The in-plane stress of AlBN2 (P-4m2) should come to 8.7 GPa, within 0.9 GPa. Runs with optB88-vdW in VASP 6.6.1 search for the biaxial strain in the (110) plane that gives it. The only available settings are -2, -1, +1 and +2 %.

At +1 %, the first run gives 4.5 GPa.

Because more stretching needs more tensile stress, a value that is too low points to +2 % as the next setting. It gives 8.6 GPa. This is within tolerance of the target, so the search ends.